**Biaxial strain in its plane and the minimum direct gap of ZrHfS4 (single layer): locating a target value**

Find the biaxial strain in its plane for which the minimum direct gap of ZrHfS4 (single layer) equals 1.15 eV, within 0.02 eV. The calculations use PBEsol and run in ABINIT 10.8.3. The allowed settings are 0, +0.75, +1.5 and +3 %. We cannot run a calculation at any other setting.

First, a run at +3 %. This gives 1.39 eV.

Step 2. The value from the first run is too high. That run used an end setting, so all remaining settings lie on one side of it. We take +0.75 % next. The result is 1.16 eV.

This meets the target of 1.15 eV within the tolerance. The search took two runs.